Calculations with SIESTA at the LDA level were carried out candidate by candidate to find which of 11 films that contain arsenic has an electron affinity of 4.418 eV within 0.090 eV. Prior to these calculations, all structures were relaxed with PBE. For each candidate, the table below gives the band gap obtained in earlier calculations.

\begin{tabular}{lrrr}
\hline
candidate & crystal structure & film & band gap (eV) \\
\hline
Al3GaSb3As(11-20) & R3m & 10.8 Å & 0.585 \\
Y4CdAs4S(11-20) & R3m & 9.0 Å & 1.071 \\
YZnAsO(100) & P4/nmm & 7.9 Å & 1.162 \\
Ga3SbAs2(010) & Imm2 & 18.8 Å & 0.298 \\
Ga3SbAsP(11-20) & P3m1 & 4.1 Å & 1.461 \\
Ca4AsPI2(010) & C2/m & 4.4 Å & 1.802 \\
Li2Zn2AsP(11-20) & R3m & 6.2 Å & 0.775 \\
GaAs(10-10) & wurtzite & 7.0 Å & 1.119 \\
In5AsP4(11-20) & R3m & 4.2 Å & 1.789 \\
AlGaAsN(11-20) & R3m & 7.1 Å & 0.780 \\
K4BeAsP(11-20) & R3m & 5.7 Å & 0.955 \\
\hline
\end{tabular}

Since earlier results for films that contain arsenic show that a larger band gap mostly goes with a smaller electron affinity, the candidates are chosen with this in mind.

A first calculation for K4BeAsP(11-20) gives 0.745 eV. Since the result falls short of the target, we moved to a smaller band gap and calculated Ga3SbAs2(010) (0.298 eV), obtaining 4.434 eV. With this result, the search has found the crystal it was looking for, after two runs.